### Screening crystals that contain tellurium by band gap

Task: among 9 crystals that contain tellurium, find one with a band gap of 1.1 eV, within 0.1 eV. Each candidate is calculated separately with PBEsol in Elk. Structures were not relaxed with the method used here but earlier, with r2SCAN.

For every candidate, the mean atomic mass is already available:

| candidate | structure | mean atomic mass (u) |
|---|---|---|
| CdTe | zinc blende | 120.0 |
| ZnTe | zinc blende | 96.5 |
| SrCa2Te3 | P-3m1 | 91.8 |
| CaTe | NiAs type | 83.8 |
| HgTe | zinc blende | 164.1 |
| Cd2TeSe | P-4m2 | 107.8 |
| PdTe | rock salt | 117.0 |
| NbTe | NiAs type | 110.3 |
| BeTe | zinc blende | 68.3 |

The choice is guided by earlier results for crystals that contain tellurium, where a smaller band gap is mostly found together with a higher mean atomic mass.

1. First, HgTe is calculated, giving 0.0 eV.
2. The result is too low, so the search moves to a lower mean atomic mass. For CdTe, with 120.0 u, the value is 0.6 eV.
3. A straight line through the last two results puts the target at a mean atomic mass of about 83.2 u. Among the candidates left, CaTe comes nearest (83.8 u), and it gives 1.6 eV.
4. The last two results, joined by a straight line, point to a mean atomic mass of about 101.9 u. Of those left, ZnTe with 96.5 u is nearest. It yields 1.1 eV.

That is within the tolerance, so this crystal is the answer, found after four runs.